Which of 10 crystals of space group P4/nmm has a degree of spin polarisation near the Fermi level of 17 %, within 3 %? The degree of spin polarisation near the Fermi level is calculated for one candidate at a time with PBEsol in FLEUR.

For all candidates, the mean atomic mass is known in advance, as given in the following table.

| candidate | mean atomic mass (u) |
|---|---|
| TiCo | 53.40 |
| CoNi | 58.81 |
| CaMnSi | 41.03 |
| MnInGe | 80.80 |
| SrMnSi | 56.88 |
| SmSbTe | 133.24 |
| LaCoSi | 75.31 |
| MgMnGe | 50.62 |
| YMnSi | 57.31 |
| LaMnPO | 60.21 |

In crystals of space group P4/nmm, as earlier results show, those with a higher mean atomic mass mostly also have a higher degree of spin polarisation near the Fermi level. The search is directed accordingly.

A first calculation for CaMnSi yields 3 %. The value falls short of the target, so we turn to a higher mean atomic mass and calculate TiCo (53.40 u), which yields 9 %. From the last two results, a linear estimate suggests a mean atomic mass of about 69.89 u. We therefore calculate LaCoSi, whose mean atomic mass of 75.31 u is the closest left, and obtain 35 %. A straight line through the last two results puts the target at a mean atomic mass of about 60.14 u. Of the crystals left, LaMnPO comes nearest, with 60.21 u, and gives 69 %. With LaMnPO, the value moves away from the target rather than toward it, showing that the mean atomic mass is not the only factor. The search goes on. Since the result is too high, the next candidate should have a lower mean atomic mass. We choose SrMnSi, with 56.88 u, and obtain 18 %. This crystal matches the target of 17 % within the tolerance and is the one that was looked for.